Finding a target band gap for InAlN2 (P3m1) by varying the biaxial strain in the (0001) plane

Our question is simple to state: what biaxial strain in the (0001) plane brings the band gap of InAlN2 (P3m1) to 1.32 eV, to within 0.01 eV? Calculations with r2SCAN+rVV10 in VASP 6.6.1 will tell us. Runs are available at -1.5, -0.75, 0, +0.75 and +1.5 % and at no other settings.

We start at +0.75 % and get 1.38 eV. The value is above the target, but a single run does not show the direction. A second run at 0 % gives 1.36 eV.

The straight line through our last two points crosses the target near -1.50 %. Running at -1.5 %, the closest setting, gives 1.28 eV. A straight line through the last two runs reaches the target at about -0.75 %. The nearest available setting is -0.75 %, which gives 1.32 eV. This result is close enough to the target, so the search stops after four runs.